Finding the biaxial strain in the (0001) plane at which Mg2GeO4 (P-3m1) reaches a target volume per atom

Which biaxial strain in the (0001) plane gives Mg2GeO4 (P-3m1) a volume per atom of 11.572 Å³, allowing 0.020 Å³? The answer comes from calculations with MACE-MPA-0, run in MACE 0.3.16. Runs can only be done at -1, -0.5, 0, +0.5 and +1 %. Nothing in between is available.

The search begins at 0 %, with a result of 11.388 Å³.

We know that stretching a crystal usually gives it more volume. With the value so far too low, the next setting to try is +0.5 %. It gives 11.481 Å³.

A straight line through the last two runs reaches the target at about +0.99 %. The nearest available setting is +1 %, which gives 11.574 Å³.

This meets the tolerance, which ends the search after three runs.